### Finding a wanted formation energy among crystals of space group Cmcm

I have 10 crystals of space group Cmcm to choose from and want one with a formation energy of -0.703 eV/atom, within 0.080 eV/atom. The formation energy is calculated with PBE in VASP, candidate by candidate.

The table shows the mean nearest-neighbour distance of the candidates, taken from earlier calculations.

```
candidate  mean nearest-neighbour distance (Å)
SrBiBrO2                                  2.52
NiCu2Sn                                   2.59
LiFeSi2                                   2.40
SrCoSO                                    2.22
TaCrO4                                    1.88
Au2Pt                                     2.86
ZnPtO3                                    2.04
BaPb                                      3.44
AlIn3Te4                                  2.88
Li2AgP                                    2.51
```

I choose the next candidate using a trend from earlier results: in crystals of space group Cmcm, a larger mean nearest-neighbour distance mostly comes with a higher formation energy.

My first calculation is for BaPb, and it gives -0.610 eV/atom. Too high, so the next candidate should have a smaller mean nearest-neighbour distance. I pick Au2Pt, with 2.86 Å, which gives 0.040 eV/atom. The rule of thumb fails for Au2Pt: its result lies further from the target. So the mean nearest-neighbour distance is only part of the picture, and I keep searching. Since the value is too high, I choose a crystal with a smaller mean nearest-neighbour distance, namely Li2AgP at 2.51 Å. Its result is -0.465 eV/atom. A straight line through the last two results puts the target at a mean nearest-neighbour distance of about 2.35 Å. Of the crystals left, LiFeSi2 comes nearest, with 2.40 Å, and it gives -0.149 eV/atom. Contrary to the rule of thumb, LiFeSi2 takes the value further from the target. Evidently the mean nearest-neighbour distance does not decide everything, and I continue. To bring the value down, I go to a crystal with a smaller mean nearest-neighbour distance: ZnPtO3 (2.04 Å). It gives -0.759 eV/atom. That matches the target of -0.703 eV/atom, and I stop after five runs.